My aim was to find the biaxial strain in the (001) plane for which the band gap of SiGeO4 (Cmmm) comes to 2.90 eV with an accuracy of 0.03 eV. I did this with PBEsol in GPAW. Runs were possible only at -2, -1, 0, +1 and +2 %, so I had to choose from these values.

The first calculation was at +2 %, and the result was 2.66 eV.

The starting setting was already at the limit of the range, and the value was too low, so only one direction was left to search. The run with +1 % gave 2.77 eV.

A straight line through the last two runs reaches the target at about -0.2 %. The nearest setting I could use was 0 %, and it gave 2.90 eV.

Since this lies within the tolerance, I took it as the final result and stopped.